Locating a crystal with a given maximum zone-centre phonon frequency without LO shift among crystals that contain tin

Using SevenNet 0.13.0 with SevenNet-0, we calculate the maximum zone-centre phonon frequency without LO shift of 15 crystals that contain tin, one at a time, looking for a value of 1189.0 cm⁻¹ within 30.0 cm⁻¹.

The mean atomic mass needs no calculation, as it is known for all candidates. It is shown in the table below.

| candidate | structure | mean atomic mass (u) |
|---|---|---|
| Si2GeSnO8 | P2/m | 31.3 |
| NiCu2Sn | Amm2 | 76.1 |
| Ti2NbSnO8 | Imm2 | 36.3 |
| Rb2Sn2O3 | R-3m | 65.2 |
| HfSn2Pb3O9 | Cmmm | 78.8 |
| SnSiO4 | C222_1 | 35.1 |
| Mg5Sn2O7 | C2/m | 33.6 |
| NiAuSn | I4/mmm | 124.8 |
| Si3SnO8 | P-4m2 | 27.6 |
| BaRu2SnO6 | Imm2 | 55.4 |
| NbSn2SbO6 | P4/mmm | 54.8 |
| AlCu6Sn | Pmm2 | 65.9 |
| Si2GeSnO8 | C2 | 31.3 |
| Sr2HfSnO6 | Fm-3m | 56.8 |
| MoSnS4 | Imma | 57.1 |

Among crystals that contain tin, a higher mean atomic mass has mostly gone with a lower maximum zone-centre phonon frequency without LO shift in earlier results. This helps us decide which candidate to try.

Our first candidate, NiAuSn, gives 176.8 cm⁻¹. The value lies below the target, and the next choice is therefore Ti2NbSnO8, with a lower mean atomic mass of 36.3 u. Its result is 653.4 cm⁻¹. The result is below the target, so we move to a crystal with a lower mean atomic mass. We choose Si3SnO8 (27.6 u), which gives 1171.0 cm⁻¹. That is within the tolerance, so the search ends here after three runs.